Which of 8 crystals of space group P3m1 has a transverse speed of sound of 4.420 km/s, to within 0.050 km/s? To answer this, the transverse speed of sound is calculated for one candidate at a time, with PBE+D3(BJ) in VASP.

The table below lists the mean nearest-neighbour distance of each candidate, taken from earlier calculations.

| candidate | mean nearest-neighbour distance (Å) |
|---|---|
| ZnHgS2 | 2.3866 |
| ZnSiN2 | 1.7807 |
| PtTeSe | 2.6103 |
| YAlO3 | 1.9634 |
| MgHgS2 | 2.4733 |
| HgPb2TeS2 | 2.7647 |
| Al2SbAs | 2.5159 |
| BeCdSeS | 2.2780 |

For crystals of space group P3m1, previous results indicate that the transverse speed of sound is mostly lower where the mean nearest-neighbour distance is larger. The search makes use of this when choosing the next crystal.

For the first candidate, MgHgS2, the transverse speed of sound comes out at 1.748 km/s.

That is too low, so the next candidate is a crystal with a smaller mean nearest-neighbour distance: ZnSiN2, whose mean nearest-neighbour distance is 1.7807 Å. It gives 4.418 km/s.

This crystal is therefore the one we were looking for, and no further candidates need checking.